Searching point defects in crystals that contain nitrogen for a target defect formation energy

The aim is to find, among 13 point defects in crystals that contain nitrogen, one with a defect formation energy of 3.9 eV (tolerance 0.4 eV). Each candidate is calculated in turn with PBE in the unnamed code. From earlier calculations, the candidates have the following outward shifts of the neighbours:

```json
[
  {"candidate": "Sc8Al2GaInN12", "crystal structure": "P-1", "defect": "N vacancy (site 1 of 6), cell of 23 atoms", "mean outward shift of neighbours (Å)": 0.045},
  {"candidate": "Sc3Al2GaN6", "crystal structure": "R3", "defect": "Sc vacancy, cell of 23 atoms", "mean outward shift of neighbours (Å)": 0.057},
  {"candidate": "W2MoN3", "crystal structure": "P3m1", "defect": "N vacancy (site 5 of 6), cell of 47 atoms", "mean outward shift of neighbours (Å)": -0.105},
  {"candidate": "TaNbVN3", "crystal structure": "Amm2", "defect": "V-on-Nb antisite, cell of 30 atoms", "mean outward shift of neighbours (Å)": -0.032},
  {"candidate": "Nb2CN", "crystal structure": "Imm2", "defect": "Nb vacancy, cell of 31 atoms", "mean outward shift of neighbours (Å)": 0.154},
  {"candidate": "Nb3CN2", "crystal structure": "P-6m2", "defect": "N vacancy, cell of 23 atoms", "mean outward shift of neighbours (Å)": 0.026},
  {"candidate": "Zr2Hf2N3", "crystal structure": "R3m", "defect": "N vacancy (next to 6 Zr), −0.8% biaxial strain in the (0001) plane, cell of 27 atoms", "mean outward shift of neighbours (Å)": 0.034},
  {"candidate": "SiGe4SnN8", "crystal structure": "R3m", "defect": "Si-on-Ge antisite (6-fold site), cell of 28 atoms", "mean outward shift of neighbours (Å)": -0.067},
  {"candidate": "GaAlN2", "crystal structure": "Cm", "defect": "Al-on-Ga antisite (site 1 of 3), cell of 48 atoms", "mean outward shift of neighbours (Å)": -0.054},
  {"candidate": "AlGa3In2N6", "crystal structure": "P3m1", "defect": "Ga vacancy (site 1 of 3), cell of 35 atoms", "mean outward shift of neighbours (Å)": 0.283},
  {"candidate": "TaW2MoN4", "crystal structure": "P3m1", "defect": "W-on-Mo antisite, cell of 32 atoms", "mean outward shift of neighbours (Å)": -0.017},
  {"candidate": "TaNbN2", "crystal structure": "Amm2", "defect": "Ta vacancy, +3% biaxial strain in the (11-20) plane, cell of 31 atoms", "mean outward shift of neighbours (Å)": 0.104},
  {"candidate": "Zn2GeSnN4", "crystal structure": "Pc", "defect": "N vacancy (site 1 of 4), cell of 31 atoms", "mean outward shift of neighbours (Å)": 0.035}
]
```

For point defects in crystals that contain nitrogen, earlier results mostly pair a larger outward shift of the neighbours with a higher defect formation energy, and this guides the search.

For the W-on-Mo antisite in TaW2MoN4, the first candidate, the result is 0.2 eV.

Too low. Next is the Ta vacancy in TaNbN2, with the larger outward shift of the neighbours of 0.104 Å, giving 1.9 eV.

From a straight line through the last two points, the outward shift of the neighbours should be near 0.246 Å. We choose the Ga vacancy in AlGa3In2N6, with 0.283 Å, and obtain 7.0 eV.

A linear estimate from the last two results points to an outward shift of the neighbours near 0.174 Å, so we take the Nb vacancy in Nb2CN (0.154 Å), the nearest remaining, and get 4.1 eV.

The search ends with the Nb vacancy in Nb2CN: 4.1 eV, after four runs.